## Density of SrCaHf2O6 (P4/mmm) as a function of pressure

At which pressure does the density of SrCaHf2O6 (P4/mmm) come to 7.46 g/cm³, within 0.02 g/cm³? Calculations with PBEsol, performed in VASP 6.6.1, are used to answer this. Only the following settings can be evaluated: 0, 2.5, 5 and 10 GPa.

The first run, at 0 GPa, gives 7.10 g/cm³.

The value so far is too low. Since pressure raises the density, the next run uses 5 GPa, which gives 7.30 g/cm³.

A straight line through the last two runs reaches the target at about 9.0 GPa. The nearest available setting is 10 GPa, which gives 7.47 g/cm³.

This meets the target: at 10 GPa, the value is 7.47 g/cm³. In total, three runs were required.

All runs discussed in the preceding text are summarized in the table below, in order of execution.

<table>
<tr><th>pressure (GPa)</th><th>density (g/cm³)</th></tr>
<tr><td>0</td><td>7.10</td></tr>
<tr><td>5</td><td>7.30</td></tr>
<tr><td>10</td><td>7.47</td></tr>
</table>